Among 11 crystals that contain vanadium, I searched for one with a shear modulus of 36 GPa, to within 5 GPa, calculating candidates one by one with PET-MAD-S 1.6 in UPET 0.3.1.

From earlier calculations I already have the formation energy for every candidate, listed below.

| candidate | structure | formation energy (eV/atom) |
|---|---|---|
| Ti2NbVN4 | C2/m | -1.5851 |
| Ti3VSi4 | Pm | -0.7074 |
| V2Se8I | I422 | -0.4990 |
| VC | rock salt | -0.5849 |
| VTlC2 | R3m | 0.8892 |
| V4MoSi3 | I4/mcm | -0.5602 |
| VWB4 | Pmma | -0.4321 |
| Sc2VN3 | P-3m1 | -1.8798 |
| VAu3 | P4/mmm | -0.0070 |
| VPdPt | Pmmm | -0.4438 |
| HfTi2VSi8 | Cm | -0.4761 |

For crystals that contain vanadium, earlier results suggest that the shear modulus is mostly lower when the formation energy is higher. I pick the next candidate with this in mind. For Sc2VN3, the first candidate, I get 169 GPa. The result is too high. Next is VWB4, whose formation energy is higher at -0.4321 eV/atom, and it gives 167 GPa. To bring the value down I go to a higher formation energy: VTlC2 at 0.8892 eV/atom gives 35 GPa. This crystal meets the target within the tolerance, and I stopped after three runs.